A search was undertaken among 10 crystals that contain lead for a transverse speed of sound of 2.72 km/s, within 0.06 km/s. Candidates are treated individually, with HSE06 in the unnamed plane-wave code. The search can draw on the mean atomic mass, which is known for each candidate and listed below.

\begin{tabular}{lrr}
\hline
candidate & structure & mean atomic mass (u) \\
\hline
CaPbO3 & R-3 & 59.05 \\
Cd3PbSe4 & Pm-3m & 107.54 \\
PtPb & NiAs type & 201.14 \\
AuPb & NiAs type & 202.08 \\
CdPbSe2 & P4/mmm & 119.39 \\
FeCo2Pb & Heusler & 95.23 \\
PtPb2 & fluorite & 203.16 \\
SrPbO3 & cubic perovskite & 68.56 \\
Cd3PbS4 & Pm-3m & 84.08 \\
PbS & rock salt & 119.63 \\
\hline
\end{tabular}

Earlier results for crystals that contain lead show that those with a higher mean atomic mass mostly have a lower transverse speed of sound, and this guides the choice of candidates.

The search started from CdPbSe2, for which the calculated transverse speed of sound is 1.93 km/s.

Because the result is too low, a candidate with a lower mean atomic mass followed, namely CaPbO3 with 59.05 u. The calculated value is 2.71 km/s.

This crystal meets the requirement, and the search is accordingly closed.